Task: among 14 crystals of space group R-3m, find one with a c-axis lattice thermal conductivity at 300 K of 4.62 W/(m K) ± 0.20 W/(m K). Candidates are calculated one by one with PBEsol in VASP. Values of Debye temperature for the candidates are known from earlier calculations and are given in the following table.

```
candidate  elastic Debye temperature (K)
Mg2ZnCdO4                            552
Mg2SeS                               462
MgZnO2                               631
K4HgP2                               181
Sr2PBr                               242
NaYSe2                               275
Ca2AsBr                              267
Sr2PCl                               264
NaInS2                               333
CsLaTe2                              158
CsLaSe2                              195
Li4BrN                               466
Sr2BrN                               291
Sr2PI                                223
```

Among crystals of space group R-3m, earlier results indicate that a higher Debye temperature mostly goes with a higher c-axis lattice thermal conductivity at 300 K. The choice of candidates was guided by this.

For Ca2AsBr, taken first, the c-axis lattice thermal conductivity at 300 K is found to be 1.24 W/(m K).

To raise the value, Li4BrN is calculated (Debye temperature 466 K, higher): 2.86 W/(m K).

Since the result is too low, Mg2ZnCdO4 follows, its Debye temperature being higher at 552 K. It gives 4.75 W/(m K).

This matches the target within the tolerance, and the search ends with this crystal.